Using VASP 6.6.1 with PBEsol, we screen 13 crystals that contain cadmium one by one for a longitudinal speed of sound of 4.2 km/s within 0.1 km/s. For guidance, the mean atomic mass of each candidate is listed:

| candidate | structure | mean atomic mass (u) |
|---|---|---|
| CdSnAs2 | R-3m | 95 |
| CdCN2 | I-42d | 38 |
| CdSiSbAs | I2_12_12_1 | 84 |
| CdAu3 | Cu3Au type | 176 |
| MgCdTe2 | R3m | 98 |
| CdPb3Te2Se2 | R3m | 143 |
| MgCdGe2O6 | R3 | 38 |
| CaCdSi2O6 | C2/c | 30 |
| BeCd2Se3 | I-4m2 | 78 |
| Cd3Hg3Se5S | P3m1 | 114 |
| CdO | rock salt | 64 |
| MgZnCd3Te5 | R3m | 106 |
| Cd4S3O | Pm-3m | 70 |

Among crystals that contain cadmium, a higher mean atomic mass has mostly gone with a lower longitudinal speed of sound in earlier results, and this guides the search.

For MgCdTe2, the first candidate, the longitudinal speed of sound is 3.4 km/s.

Too low. A lower mean atomic mass is needed, so CdO (mean atomic mass 64 u) is calculated, giving 5.1 km/s.

A linear estimate places the target near a mean atomic mass of 82 u. The closest remaining candidate, CdSiSbAs at 84 u, yields 4.2 km/s.

With this result, the crystal matching 4.2 km/s is found.